This search covers 12 crystals of two elements. The target is a maximum zone-centre phonon frequency without LO shift of 253 cm⁻¹, within 30 cm⁻¹. vdW-DF-C09 calculations in SIESTA are run for one candidate at a time.

The candidates and their mean nearest-neighbour distances, known from earlier calculations, are shown in the table below.

| candidate | structure | mean nearest-neighbour distance (Å) |
|---|---|---|
| RhW | WC type | 2.73 |
| CdSb2 | Pna2_1 | 2.79 |
| PdAs2 | I4/mmm | 2.72 |
| AlN | P-6m2 | 1.83 |
| InN | wurtzite | 2.18 |
| TiO2 | Pbcn | 1.87 |
| In2Cu | I4/mcm | 2.77 |
| HgCl2 | R-3m | 2.69 |
| Al3S4 | Fd-3m | 2.35 |
| MnCl2 | R-3m | 2.52 |
| AuCl | P4_2/ncm | 2.37 |
| TiSi | NiAs type | 2.66 |

For crystals of two elements, earlier results link the mean nearest-neighbour distance and the maximum zone-centre phonon frequency without LO shift. Where the mean nearest-neighbour distance is larger, the maximum zone-centre phonon frequency without LO shift is mostly lower. This guides the selection.

The first candidate is Al3S4. Its maximum zone-centre phonon frequency without LO shift comes out as 399 cm⁻¹.

Too high, so we move to a larger mean nearest-neighbour distance. The candidate is MnCl2, at 2.52 Å. The calculation yields 262 cm⁻¹.

This is the crystal that was looked for. No further candidates need to be checked.